# Finding the pressure that gives PbSe (rock salt) a chosen bulk modulus

Using PBEsol in VASP, we look for the pressure that brings the bulk modulus of PbSe (rock salt) to 65 GPa, within 2 GPa. Keep in mind that the settings are fixed in advance. Only 0, 2, 4 and 6 GPa can be used.

We start at 2 GPa. This gives 62 GPa. This is too low, and a single run does not show which way to go. So a second run is made at 0 GPa. It gives 54 GPa. That step moved away from the target. We therefore go to the other side, to 4 GPa, which gives 71 GPa. Neither 2 GPa nor 4 GPa gives a result within the tolerance, although 65 GPa lies between their results and no setting exists between them. Of the two, 2 GPa is closer, with 62 GPa. If we draw a straight line between the two results, it meets the target at about 2.7 GPa.